### Finding the biaxial strain in the (110) plane that gives LiH2N (I-4) a wanted maximum zone-centre phonon frequency without LO shift

Here we search for the biaxial strain in the (110) plane that gives LiH2N (I-4) a maximum zone-centre phonon frequency without LO shift of 3400.7 cm⁻¹, within 0.5 cm⁻¹, using PBEsol in the unnamed code. Keep in mind that runs can be done at -4.5, -3, -1.5 and 0 % and nowhere in between.

We start at -4.5 % and get 3409.1 cm⁻¹.

The first result, taken at an end of the range, was too high. That leaves settings on one side only, so we go on with -1.5 %, which yields 3400.5 cm⁻¹. The result is within the tolerance, so no more runs are needed. The search took two runs.